## Crystals that contain indium screened for a given Fermi velocity

This search looked among 16 crystals that contain indium for one with a Fermi velocity of 11.412 ×10⁵ m/s, within 0.400 ×10⁵ m/s, calculating one candidate after another with rSCAN in VASP 6.6.1.

The table below lists the volume per atom of each candidate, taken from earlier calculations.

\begin{tabular}{lrr}
\hline
candidate & structure & volume per atom (Å³) \\
\hline
InSi & wurtzite & 26.821 \\
InNi3 & Cu3Au type & 12.630 \\
AlInSbN & R3m & 21.623 \\
InPt3 & Cu3Au type & 16.219 \\
Ti2InN & R3m & 14.314 \\
LiInAg2 & Heusler & 17.766 \\
InAu & P4/mmm & 20.687 \\
YIn & CsCl type & 26.419 \\
InPd & CsCl type & 17.506 \\
InNi2Sn & Heusler & 15.325 \\
InFe3 & Cu3Au type & 13.808 \\
LiIn2Pt & Heusler & 17.574 \\
MnInCo2 & Heusler & 13.443 \\
InAg3 & Cu3Au type & 18.318 \\
InCuSnBi & P3m1 & 25.221 \\
LiIn2Ir & Heusler & 17.041 \\
\hline
\end{tabular}

The candidates were ordered using earlier results for crystals that contain indium: in those, a larger volume per atom mostly meant a higher Fermi velocity.

First, LiInAg2 was calculated: 13.029 ×10⁵ m/s. Too high, so the search moved to a smaller volume per atom, choosing InPt3 at 16.219 Å³. It gave 4.180 ×10⁵ m/s. By a straight line through the last two points, the target lay at a volume per atom of about 17.483 Å³. Among the remaining candidates InPd was nearest (17.506 Å³) and gave 11.346 ×10⁵ m/s. That result was within the tolerance, and the search among the crystals ended with this one.